Among 12 crystals of space group P4/mmm that contain oxygen, which one has a Fermi velocity of 6.4 ×10⁵ m/s, within 0.1 ×10⁵ m/s? LDA calculations in VASP are run for one candidate at a time. The table below gives the mean nearest-neighbour distance of every candidate. These values come from earlier calculations.

| candidate | mean nearest-neighbour distance (Å) |
|---|---|
| CdCuO2 | 2.0312 |
| WO2F | 1.9140 |
| InAuO | 2.3184 |
| WClO2 | 2.0126 |
| CaCuO2 | 2.0292 |
| InAgO | 2.2519 |
| WBrO2 | 2.0552 |
| CuPbO2 | 2.1029 |
| NaInO | 2.2403 |
| CdHgO2 | 2.3621 |
| CsCeO2 | 2.4191 |
| SrCuO2 | 2.0844 |

For crystals of space group P4/mmm that contain oxygen, earlier results indicate that the Fermi velocity is mostly lower where the mean nearest-neighbour distance is larger. The search uses this to decide which candidate to try.

The first candidate is WO2F. Its Fermi velocity is 6.6 ×10⁵ m/s. This is too high. The next candidate is WClO2, whose mean nearest-neighbour distance is larger, at 2.0126 Å. It gives 6.4 ×10⁵ m/s. That matches 6.4 ×10⁵ m/s. Search done after two runs.